### Using pressure to adjust the minimum optical phonon frequency of AlNi3 (Fm-3m)

For AlNi3 (Fm-3m), the minimum optical phonon frequency depends on the pressure. We look for the setting that gives 249.01 cm⁻¹, within 1.00 cm⁻¹, using EAM in LAMMPS 22 Jul 2025. Runs can only be made at 0, 3, 6 and 12 GPa.

The first run, at 0 GPa, gives 226.55 cm⁻¹. The opening run, at one extreme of the settings, fell short of the target. Because of this, only settings on one side are left. We try 3 GPa next and obtain 232.84 cm⁻¹. Drawing a straight line through the last two results, we expect the target near 10.7 GPa. We run at 12 GPa, the closest setting available, and obtain 248.45 cm⁻¹. This meets the target of 249.01 cm⁻¹ within the tolerance. The search took three runs.

All runs mentioned above are shown in the table below. Their order follows the order of the work.

| pressure (GPa) | min. optical phonon at Γ (cm⁻¹) |
|---|---|
| 0 | 226.55 |
| 3 | 232.84 |
| 12 | 248.45 |